We search 13 crystals that contain chlorine for a formation energy of -1.24 eV/atom, within 0.08 eV/atom, calculating one candidate at a time with SevenNet-0+D3(BJ) in SevenNet. The mean atomic mass is already known for every candidate and is listed below:

| candidate | structure | mean atomic mass (u) |
|---|---|---|
| Ag3Cl2F | I4/mmm | 69 |
| ZrNCl | R-3m | 47 |
| Cs2Cu2Br3Cl3 | Cm | 74 |
| Zr2Cd2P3Cl3 | C2/m | 61 |
| BiClO | P4/nmm | 87 |
| ZrCl4 | P2/c | 47 |
| InClO | Fddd | 55 |
| Ti2Cd2P3Cl3 | C2/m | 52 |
| AuBiAsCl | R3m | 129 |
| Na3Cl2F | I4/mmm | 26 |
| In2BrClO2 | Pmm2 | 63 |
| Li6PClO5 | F-43m | 14 |
| Cu2WP2Cl2 | Fmm2 | 63 |

Earlier results for crystals that contain chlorine show that those with a higher mean atomic mass mostly have a higher formation energy, and we use this to guide the choice of the next candidate.

Beginning with Ag3Cl2F, we find a formation energy of -0.66 eV/atom. That is too high, so the next candidate should have a lower mean atomic mass: ZrNCl, with 47 u, which gives -1.92 eV/atom. The linear estimate from the last two results is a mean atomic mass of roughly 59 u. Among those left, Zr2Cd2P3Cl3, at 61 u, is nearest, and its calculation gives -0.84 eV/atom. Taking the last two results as points on a straight line places the target at a mean atomic mass near 56 u. With 55 u, InClO is the nearest remaining candidate. It gives -1.30 eV/atom. This crystal satisfies the target of -1.24 eV/atom, which ends the search.